Setting the volume per atom of AlCoNiPt (Pmmm) by adjustment of strain along [001] under uniaxial stress

The objective is a volume per atom of 12.350 Å³ for AlCoNiPt (Pmmm), to within 0.006 Å³, by adjusting the strain along [001] under uniaxial stress. Each run is a PBEsol calculation in GPAW 26.7.0. Only the following settings can be evaluated: -2, -1, 0, +1 and +2 %.

The starting point is 0 %. The result there is 12.279 Å³.

The value so far is too low. Since stretching a crystal usually gives it more volume, the next run uses +1 %, which gives 12.312 Å³.

Using a linear estimate from the last two runs, the target lies at about +2.2 %. The nearest available setting, +2 %, gives 12.349 Å³.

This satisfies the tolerance, and the search is concluded.